### Matching a target change in volume per atom within phosphorus-doped crystals

Sought is a crystal among 11 phosphorus-doped crystals whose change in volume per atom lies within 0.300 % of 3.371 %. Calculations use r2SCAN+rVV10 in VASP 6.6.1, one candidate after another. Given data: the distance to the site's neighbours of every candidate, taken from earlier calculations.

| candidate | crystal structure | defect | mean distance to neighbours (Å) |
|---|---|---|---|
| PbSb2Te4 | R-3m | P-doped, cell of 28 atoms | 2.6568 |
| CeO2 | fluorite | P-doped, cell of 24 atoms | 2.5385 |
| Nb2W3C2N3 | P-6m2 | P-doped, cell of 40 atoms | 2.3388 |
| MoTeS | P-6m2 | P-doped, cell of 24 atoms | 2.4533 |
| HfSn3Se8 | R-3m | P-doped, cell of 24 atoms | 2.5827 |
| GeSb2Te3Se | Pm | P-doped, cell of 28 atoms | 2.4826 |
| WSeS | P-6m2 | P-doped, cell of 24 atoms | 2.4262 |
| W4TeSe7 | P3m1 | P-doped, cell of 36 atoms | 2.4112 |
| Zr2HfCN2 | P-3m1 | P-doped, cell of 24 atoms | 2.4484 |
| C | I4/mmm | P-doped, cell of 32 atoms | 1.7127 |
| Si4SnC5 | Cm | P-doped, cell of 30 atoms | 2.1581 |

Earlier results for phosphorus-doped crystals show that those with a larger distance to the site's neighbours mostly have a smaller change in volume per atom. This guides the choice of the next candidate. First comes P-doped W4TeSe7. Its change in volume per atom is -0.595 %. The result lies below the target, so P-doped Si4SnC5, whose distance to the site's neighbours is smaller at 2.1581 Å, is tried. It gives 3.520 %. That matches the target of 3.371 %, and the search stops after two runs.